# Which of the crystals of space group Cm that contain oxygen has the wanted density?

This search goes through 10 crystals of space group Cm that contain oxygen, calculating one density at a time with PBEsol in SIESTA, until one comes within 0.10 g/cm³ of 5.83 g/cm³. The table below lists the mean atomic mass of each candidate, which is already known.

| candidate | mean atomic mass (u) |
|---|---|
| ZrSnPb2O6 | 72.0 |
| ZnCdO2 | 52.4 |
| Ta3NbN4O4 | 63.0 |
| GaIn3O6 | 51.0 |
| MgZn4CdO6 | 41.2 |
| Nb2SnPb3O9 | 71.3 |
| Ti3WO8 | 38.0 |
| NbVO5 | 32.0 |
| MgZnSn2O6 | 42.3 |
| MgZn2Be2O5 | 25.3 |

Earlier results for crystals of space group Cm that contain oxygen show that those with a higher mean atomic mass mostly have a higher density. We use this to guide the choice of the next candidate.

1. For ZrSnPb2O6, the first candidate, the calculated density is 8.37 g/cm³.
2. That is too high. Moving to a lower mean atomic mass, we take MgZn4CdO6, whose mean atomic mass is 41.2 u. Its result is 5.47 g/cm³.
3. Drawing a straight line through the previous two points, the target should be near a mean atomic mass of 45.0 u. The nearest remaining candidate is MgZnSn2O6, at 42.3 u, which gives 5.79 g/cm³.

That is close enough to 5.83 g/cm³, and the search among the crystals is complete.